I wanted to find the biaxial strain in the (0001) plane at which Ga2TeSe (R3m) has a maximum zone-centre phonon frequency without LO shift of 270.72 cm⁻¹ (tolerance 0.50 cm⁻¹), so I ran MACE 0.3.16 with MACE-MPA-0+D3(BJ) at several settings. Runs are possible only at -2.25, -1.5, -0.75 and 0 %.

Starting at 0 %, I got a value of 264.20 cm⁻¹. The value from my first run was too low, and that run had used the last setting available in that direction. That left one side only, so I tried -1.5 % and got 270.78 cm⁻¹. That falls within the tolerance, so I did not need further runs. It took two runs in all.